**Which strain along [001] under uniaxial stress gives Pd2Pt2Si3Ge (Pm) the density we want?**

We want to know at which strain along [001] under uniaxial stress the density of Pd2Pt2Si3Ge (Pm) comes to 10.40 g/cm³, allowing 0.01 g/cm³ either way. r2SCAN calculations in VASP will tell us. You can only run the calculation at the following settings: -3, -1.5, 0, +1.5 and +3 %.

The first run, at 0 %, gives 10.32 g/cm³.

We move to -1.5 %, since the value so far is too low and stretching a crystal usually lowers its density. This run gives 10.36 g/cm³.

A linear estimate based on the last two runs points to about -3.0 %. We take the nearest available setting, -3 %, which gives 10.40 g/cm³.

That meets the target of 10.40 g/cm³ within the tolerance, and the search ends.